## Searching crystals of space group R-3m for a target effective hole mass

Which of 11 crystals of space group R-3m has an effective hole mass of 0.52 mₑ, within 0.02 mₑ? We calculate the effective hole mass for one candidate at a time with rSCAN in VASP 6.6.1.

Known values of the band gap from earlier calculations are given for all candidates in the table below.

```
candidate  band gap (eV)
KLaS2               3.00
Ba2SbCl             1.11
Si3Ge3N8            3.15
NaTaN2              1.60
ScAlN2              1.13
Ge3Sn3N8            0.93
ZrTiO4              2.10
ZrGeO4              2.01
RbTaN2              1.31
KLaTe2              1.97
ZrHfO4              3.96
```

Among crystals of space group R-3m, a larger band gap has mostly gone with a larger effective hole mass in earlier results. The search uses this to choose candidates. First we calculate NaTaN2: the effective hole mass is 0.36 mₑ. This is too low, so the next candidate has a larger band gap: ZrTiO4, with 2.10 eV. It gives 0.73 mₑ. Drawing a straight line through the last two results gives a band gap of about 1.82 eV for the target. Next, then, is KLaTe2 (1.97 eV), with 0.52 mₑ. The search ends with this crystal, which meets the target after three runs.